Target: density of 6.76 g/cm³ for NbWSeS3 (P3m1), within 0.01 g/cm³. Setting to vary: strain along [11-20] under uniaxial stress. Calculations with PBE+D3(BJ) in the unnamed plane-wave code. The available settings are -2, -1, 0, +1 and +2 %. Nothing in between can be run.

First run at +2 %: 6.64 g/cm³.

So far the value is too low. We know that stretching a crystal usually lowers its density. That points to +1 %, which gives 6.68 g/cm³.

A line through the last two points hits the target near -1.0 %. Closest option is -1 %. Got 6.76 g/cm³.

This is within the tolerance of the target. The search ends.